We ask at which pressure the lattice parameter c of La (P6_3/mmc) reaches 12.02 Å, within 0.01 Å. We answer this with PBE calculations in SIESTA. Calculations are available only at 0, 0.5, 1 and 1.5 GPa.

The first run, at 0 GPa, gives 12.15 Å. The current result is too high. It is known that pressure usually shortens the lattice parameters. This points to 0.5 GPa, which yields 12.07 Å. A linear estimate from the last two runs points to about 0.81 GPa. We run the closest available setting, 1 GPa. This yields 12.02 Å. It matches 12.02 Å within the tolerance. The search ends after three runs.